## Screening crystals that contain palladium for a target density

Which of 13 crystals that contain palladium has a density of 8.47 g/cm³, within 0.30 g/cm³? Calculations with optB88-vdW in VASP are run for one candidate at a time.

The candidates and their known mean atomic masses are listed below.

| candidate | structure | mean atomic mass (u) |
|---|---|---|
| PdSe2 | Pa-3 | 88 |
| LiAl2Pd | Heusler | 42 |
| Ti2PdPtGe2 | P-4m2 | 90 |
| Pd5Pt3 | R-3m | 140 |
| PdSe2 | Pnnm | 88 |
| NiPdSi2 | Pmm2 | 55 |
| PdSe2 | P2_1/c | 88 |
| PdPt2 | I4/mmm | 166 |
| NiPd2PtGe4 | Pm | 95 |
| AgAuPd2Sn | P3m1 | 127 |
| HfAlPd | half-Heusler | 104 |
| AuPd2SnSb | P3m1 | 130 |
| PdRu | WC type | 104 |

Among crystals that contain palladium, the mean atomic mass and the density mostly rise together, according to earlier results. The search uses this relation. For the first candidate, LiAl2Pd, the density is 4.89 g/cm³. Too low a value calls for a higher mean atomic mass. The candidate PdSe2 (Pa-3), with 88 u, is calculated next and gives 7.10 g/cm³. Fitting a straight line through the last two results points to a mean atomic mass of about 117 u. AgAuPd2Sn is the closest candidate left, at 127 u, and gives 10.90 g/cm³. Too high a value calls for a lower mean atomic mass. The candidate HfAlPd, with 104 u, is calculated next and gives 8.71 g/cm³. This crystal meets the target of 8.47 g/cm³ within the tolerance. Four runs were needed in total.